# Determination of the pressure at which ZrHfPb2O6 (P4/mmm) attains a specified volume per atom

At what pressure does the volume per atom of ZrHfPb2O6 (P4/mmm) reach 13.938 Å³, within 0.020 Å³? Calculations with MACE-MPA-0+D3(BJ) in MACE are used to answer this. Only the settings 0, 2, 4 and 6 GPa may be used for the runs.

The search begins at 2 GPa, which gives 14.247 Å³. The value so far is too high. Since pressure lowers the volume per atom, the next setting is 6 GPa, which gives 13.946 Å³. The search concludes at 6 GPa, where the value of 13.946 Å³ satisfies the target of 13.938 Å³, after two runs.